At which thickness of a film with (110) faces does YScN2 (P4/mmm) reach a mean nearest-neighbour distance of 2.2736 Å, within 0.0010 Å? We answer that by running PBE calculations in Quantum ESPRESSO. The runs are limited to 7.1, 11.8, 16.6 and 21.3 Å, with nothing in between.

The first run, at 16.6 Å, gives 2.2944 Å.

We're over the target. To see which way things go, we try 7.1 Å, and that gives 2.2732 Å. That's within the tolerance of the target, so we can stop here.